### How biaxial strain in the (10-10) plane controls the volume per atom of TiCoO3 (R-3)

Calculations in LAMMPS with rigid-ion Morse are used here. They should find the biaxial strain in the (10-10) plane at which TiCoO3 (R-3) reaches a volume per atom of 10.22 Å³, within 0.04 Å³. Each run must use one of the listed settings. These are -3, -1.5, 0, +1.5 and +3 %.

The search begins at -1.5 %, with a result of 10.39 Å³.

Our value is too high. Because stretching a crystal usually gives it more volume, the search moves toward -3 %. That run gives 10.20 Å³.

This is within the tolerance. The search ends.